Among 10 crystals of three elements, one is sought whose maximum zone-centre phonon frequency without LO shift equals 293 cm⁻¹, to within 20 cm⁻¹. Candidates are calculated one after another with PET-OMat-S, using UPET. Earlier calculations provide the mean nearest-neighbour distance of each candidate, as listed in the following table.

| candidate | structure | mean nearest-neighbour distance (Å) |
|---|---|---|
| Co5PtSi3 | Amm2 | 2.2699 |
| Ta5WC6 | C2/m | 2.2243 |
| ZrSn3Se8 | R-3m | 2.7388 |
| Si5GeC4 | Imm2 | 1.9531 |
| Cd3Te2Se | P-3m1 | 2.9811 |
| AuSnSb | P2_13 | 2.7966 |
| Na2MgSn | P6_3/mmc | 3.1281 |
| Si14GeSn | P-4m2 | 2.3868 |
| Ni3Ag2P | R-3m | 2.4232 |
| CdZnS2 | P-4m2 | 2.4242 |

Earlier results for crystals of three elements show that those with a larger mean nearest-neighbour distance mostly have a lower maximum zone-centre phonon frequency without LO shift, and this tendency guides the choice of candidates.

For Co5PtSi3, the first candidate, the maximum zone-centre phonon frequency without LO shift is found to be 466 cm⁻¹. Because this value is above the target, the next calculation concerns Ni3Ag2P, whose mean nearest-neighbour distance is larger, at 2.4232 Å. It returns 336 cm⁻¹. A linear estimate from the last two results puts the target near a mean nearest-neighbour distance of 2.4739 Å. Of the candidates still available, CdZnS2, at 2.4242 Å, is closest, and its calculation yields 291 cm⁻¹. With this value the search is complete, as this crystal meets the requirement.